# The ionisation energy of films with (10-10) faces: a screening study

To identify which of 12 films with (10-10) faces has an ionisation energy of 5.15 eV, within 0.20 eV, candidates are calculated singly with LAK in VASP. All structures were relaxed with PBEsol before these calculations. For each candidate, the band gap from previous calculations is given in the table below.

```
candidate        crystal structure    film  band gap (eV)
Sc2GaN3(10-10)               P-3m1  10.8 Å            1.4
MgO(10-10)                wurtzite   5.7 Å            3.4
MgTe(10-10)                 P6_3mc   3.9 Å            3.4
AlSb(10-10)               wurtzite  15.0 Å            1.3
PbSnS2(10-10)                 R-3m   4.8 Å            1.1
SiO2(10-10)                 P3_121  10.0 Å            4.5
AlN(10-10)                wurtzite  10.8 Å            3.1
AlP(10-10)                wurtzite  16.7 Å            2.5
Sn3Te2Se(10-10)              P-3m1  15.1 Å            0.2
Na3Bi(10-10)              P6_3/mmc   4.7 Å            0.2
Li2ZrF6(10-10)               P-31m   8.6 Å            7.6
InAs(10-10)               wurtzite  14.9 Å            1.0
```

In earlier results for films with (10-10) faces, the ionisation energy is mostly higher when the band gap is larger. This relation is used to select the next candidate. The first candidate is Li2ZrF6(10-10), with a calculated ionisation energy of 9.37 eV. Too high. Moving to a smaller band gap, the next candidate is AlP(10-10) (2.5 eV), with a result of 6.11 eV. The linear estimate from the last two results is a band gap of about 1.0 eV. InAs(10-10), with 1.0 eV, is the nearest remaining candidate. Its result is 5.13 eV. The result agrees with the target of 5.15 eV within the tolerance. The search ends with this crystal.